At what strain along [110] under uniaxial stress does In5As4P (I-4m2) have a mean nearest-neighbour distance of 2.610 Å, within 0.001 Å? Calculations with PBEsol in VASP answer this. Calculations are available only at the following settings: -1.5, 0, +1.5 and +3 %.

At 0 %, the starting point, the result is 2.613 Å.

At this point the value is too high. From physics, stretching a crystal usually moves its atoms apart, so −1.5 % comes next, with a result of 2.610 Å.

Here the result is close enough to 2.610 Å to fall within the tolerance, which ends the search.